Selection of a crystal with a given density from a set of crystals of four elements

Calculations with PBE in VASP are used to find, among 11 crystals of four elements, a crystal whose density equals 6.89 g/cm³ to within 0.20 g/cm³. Only one candidate is calculated at a time. The following table gives the known mean atomic mass of each candidate.

```
candidate     structure  mean atomic mass (u)
Ti2Pt2SiGe        P-4m2                 97.77
HfTiCrN3           P3m1                 53.40
TiVSnC             P3m1                 57.38
Ta3Co5Rh2Ru2       Pmm2                103.79
NaLaZr2O6          Imm2                 44.03
ZnCdSeS            Pmm2                 72.21
ScAlGaN3           I4mm                 30.61
Li2Al3CuO6         C2/m                 21.20
ZrNbSiGe            R3m                 71.21
Al4NiCu2Pt         Pmmm                 61.10
Sr2AlBiO6         Fm-3m                 50.72
```

Earlier results for crystals of four elements show that those with a higher mean atomic mass mostly have a higher density. This was used to guide the choice of candidates.

The search is started with ScAlGaN3, which gives 5.06 g/cm³.

With the result below the target, HfTiCrN3 is selected next for its higher mean atomic mass of 53.40 u. This yields 8.83 g/cm³.

A linear estimate from the two most recent results points to a mean atomic mass of about 41.67 u. The nearest remaining candidate is NaLaZr2O6, with 44.03 u, for which 5.31 g/cm³ is obtained.

The straight line through the latest two results reaches the target near a mean atomic mass of 48.24 u. Sr2AlBiO6, whose mean atomic mass of 50.72 u is the closest of the remaining candidates, is calculated next and gives 6.47 g/cm³.

The search was concluded without a match. The mean atomic mass required to reach 6.89 g/cm³ was estimated from the preceding results and the guiding rule to lie between 50.72 u and 53.40 u, but none of the untried candidates has a value in that range. The nearest value, 6.47 g/cm³, was found for Sr2AlBiO6.